**Screening films that contain gallium for a chosen value of work function**

Among 10 films that contain gallium, I searched for one with a work function of 3.3 eV, to within 0.1 eV, calculating candidates one by one with PBE in VASP.

For reference, here is the mean nearest-neighbour distance of every candidate from earlier calculations.

| candidate | crystal structure | film | mean nearest-neighbour distance (Å) |
|---|---|---|---|
| V3Ga(010) | Cmmm | 6.2 Å | 2.5712 |
| GaInPt(110) | half-Heusler | 6.6 Å | 2.6565 |
| GaIn2Sb2P(010) | Imm2 | 6.7 Å | 2.6550 |
| AlGaCoRu(110) | P4mm | 8.4 Å | 2.4899 |
| GaNi2Bi(100) | Pmn2_1 | 6.1 Å | 2.4691 |
| Al2Ga3Sb2As3(100) | I-4m2 | 6.3 Å | 2.5299 |
| Ga3BiAs2(100) | I-4m2 | 6.3 Å | 2.5360 |
| Ga2AsP(001) | C2/m | 13.6 Å | 2.3860 |
| SrZrGaSb(010) | Amm2 | 6.3 Å | 2.8140 |
| Ti3Al2Ga(001) | – | 14 Å, Al at the surface | 2.7794 |

I rely on a trend seen in earlier results for films that contain gallium: those with a larger mean nearest-neighbour distance mostly have a smaller work function.

1. I start with AlGaCoRu(110), which gives 4.8 eV.
2. That is too high, so I take a crystal with a larger mean nearest-neighbour distance: SrZrGaSb(010), with 2.8140 Å. It gives 3.3 eV.

The result is close enough to 3.3 eV, which makes this the crystal I was after.